**Setting the maximum zone-centre phonon frequency without LO shift of GeC (zinc blende) by variation of biaxial strain in the (001) plane**

Target for this series: a maximum zone-centre phonon frequency without LO shift of 642.37 cm⁻¹ for GeC (zinc blende), within 2.00 cm⁻¹, by adjusting the biaxial strain in the (001) plane. Calculations are done with PBEsol in VASP 6.6.1. The accessible settings are limited to -2, -1, 0, +1 and +2 %, and the answer is therefore confined to these values.

The initial run at +1 % returned 651.32 cm⁻¹. As the value is too high and the direction is not yet known, a second point was calculated at +2 %. The result was 642.07 cm⁻¹. The result agrees with the target of 642.37 cm⁻¹ within the tolerance, so no further runs are needed. The search took two runs. Exactly 642.37 cm⁻¹ would correspond to approximately +1.97 %, by interpolation between the runs.